**Formation energy of Ga3As2P (Imm2) as a function of share of Ga replaced by In**

The question is this. At what share of Ga replaced by In does the formation energy of Ga3As2P (Imm2) reach -0.382 eV/atom, within 0.007 eV/atom? We answer it with PBE calculations in CP2K. The available settings are 0, 33.3, 66.7 and 100 %. No others can be run.

To begin, we take 66.7 %. This yields -0.277 eV/atom.

The value is above the target. To find out which way to move, we add a run at 100 %. This gives -0.251 eV/atom.

This is worse, not better. So we switch to the other side, at 0 %. There the value is -0.385 eV/atom.

That lies within the tolerance. The search is complete after three runs.